For 9 crystals of three elements, the question is which one has an effective hole mass of 2.35 mₑ within 0.07 mₑ. Runs use r2SCAN with GPAW 26.7.0, one crystal at a time. Before these calculations, all structures had been relaxed with PBE.

For each candidate, the band gap is known from earlier calculations:

```
candidate,band gap (eV)
SiGeO4 (I4_1md),3.38
Hf3GeO8 (Cmmm),2.92
Li4CdP2 (R-3m),0.92
RuAsP (Pmn2_1),0.60
Al3As2P (P3m1),1.76
Cs3KBr4 (Im-3m),4.60
CsMgCl3 (P6_3/mmc),5.89
Zn3CdO4 (Amm2),0.70
In2CdO4 (spinel),1.38
```

The candidates are crystals of three elements. Earlier results for crystals of three elements indicate that a larger band gap mostly comes with a larger effective hole mass, and this guides which candidate is tried. The search begins with SiGeO4, whose effective hole mass comes out at 1.32 mₑ. This is too low, so a crystal with a larger band gap is next: CsMgCl3, with 5.89 eV. It gives 2.33 mₑ. The search stops here, since this crystal meets the target. Total: two runs.